I want to know at what pressure the elastic constant C12 of BaSnO3 (cubic perovskite) comes to 75.77 GPa, within 3.00 GPa, and I determine this from PBE calculations run in VASP. Runs are available only at 0, 5, 10 and 20 GPa.

At 10 GPa the result is 108.13 GPa. Too high. A single run gives no direction, so I added a run at 5 GPa and got 93.36 GPa. A straight line through the last two runs reaches the target at about -1.0 GPa. The nearest available setting is 0 GPa, which gives 77.34 GPa. That is within tolerance, so I stopped there.